### Search among crystals of two elements for a given minimum direct gap

Which of 11 crystals of two elements had a minimum direct gap of 1.44 eV, to within 0.10 eV, was determined by calculating one candidate at a time with r2SCAN+rVV10+SOC in the unnamed plane-wave code.

The mean nearest-neighbour distance of each candidate was known from earlier calculations and is listed in the table below.

```
candidate  structure  mean nearest-neighbour distance (Å)
InSe        P6_3/mmc                                 2.64
MoSe2       P6_3/mmc                                 2.53
WSe2        P6_3/mmc                                 2.53
MoTe2            R3m                                 2.72
Ta2O5           C2/c                                 1.89
InTe        P6_3/mmc                                 2.81
MoTe2       P6_3/mmc                                 2.72
MoS2        P6_3/mmc                                 2.40
CBr4            C2/c                                 1.95
WS2         P6_3/mmc                                 2.41
CCl4            C2/c                                 1.77
```

For crystals of two elements, earlier results showed that the minimum direct gap was mostly smaller where the mean nearest-neighbour distance was larger. The search made use of this. The first candidate was CBr4, with a minimum direct gap of 2.94 eV. This was too high, so a crystal with a larger mean nearest-neighbour distance came next: MoS2, with 2.40 Å. It gave 1.71 eV. A result that high called for a larger mean nearest-neighbour distance. The next candidate, MoSe2, with a mean nearest-neighbour distance of 2.53 Å, gave 1.44 eV. With this result, the crystal that had been sought was found after three runs.